We look for the biaxial strain in the (110) plane that brings the strain normal to the plane of Ba2TiSnO6 (P4/mmm) to 0.58 %, within 0.06 %, calculating each setting with PET-OMat-S in UPET. We can only run the calculations at -1, -0.5, +0.5 and +1 %.

Run one is at +0.5 %. It gives -0.29 %. The current value is too low. From physics, a crystal that is stretched in a plane usually gets thinner across it. That points us to -1 %, and the run gives 0.61 %.

This is within the tolerance, so the search ends here. The runs, interpolated, would give exactly 0.58 % at about -0.950 %.